### Matching a chosen density among crystals that contain phosphorus: a worked exercise

The task is to find, among 16 crystals that contain phosphorus, a crystal with a density of 5.018 g/cm³, within 0.100 g/cm³. The density is computed for one candidate after another, using RPBE in GPAW 26.7.0. For all candidates, the mean atomic mass is known in advance. The values are as follows.

| candidate | structure | mean atomic mass (u) |
|---|---|---|
| In2SbP | P3m1 | 95.59 |
| Al5GaAs3P3 | Pmm2 | 43.53 |
| GaP | rock salt | 50.35 |
| AlP | rock salt | 28.98 |
| Al2AsP | P-4m2 | 39.96 |
| AlInAsP | Pmn2_1 | 61.92 |
| Al2InP3 | P3m1 | 43.62 |
| LaP | rock salt | 84.94 |
| InP | rock salt | 72.90 |
| Ga2InSbP2 | P3m1 | 73.00 |
| SrCdPCl | Pmm2 | 66.61 |
| Al5GaP6 | Pmm2 | 32.54 |
| AlSbP2 | P-4m2 | 52.67 |
| LaNi2P2 | I4/mmm | 63.65 |
| AlGa2P3 | I-4m2 | 43.23 |
| InP2N3 | Cm | 36.46 |

Among crystals that contain phosphorus, a higher mean atomic mass mostly goes with a higher density. This is known from earlier results. It helps us choose the next candidate.

1. We start with InP2N3. The calculation gives 3.975 g/cm³.
2. The result falls short of the target. The next candidate should have a higher mean atomic mass. We take AlSbP2, whose mean atomic mass is 52.67 u, and obtain 3.366 g/cm³.
3. The rule of thumb fails for AlSbP2. Its result lies further from the target. The mean atomic mass is only a rough guide, and we continue. We are below the target. We therefore move to a higher mean atomic mass. The candidate LaP has 84.94 u and gives 4.966 g/cm³.

This lies within the tolerance. The search therefore stops at this crystal.